### Tuning the film height of SnSb2Te4 (single layer) by biaxial strain in its plane

The aim of this search is to find the biaxial strain in its plane at which the film height of SnSb2Te4 (single layer) reaches 10.878 Å, within 0.020 Å. Each setting is checked by a calculation with MACE-MPA-0 in MACE 0.3.16. Runs are possible only at the following settings: -1, 0, +1 and +2 %.

The search begins at 0 %, where the calculation gives 11.022 Å.

The value lies above the target. Since one run alone does not reveal the direction, a second run is made at +1 %, which gives 10.889 Å.

With this, the target of 10.878 Å is met within the tolerance, and no further runs are needed.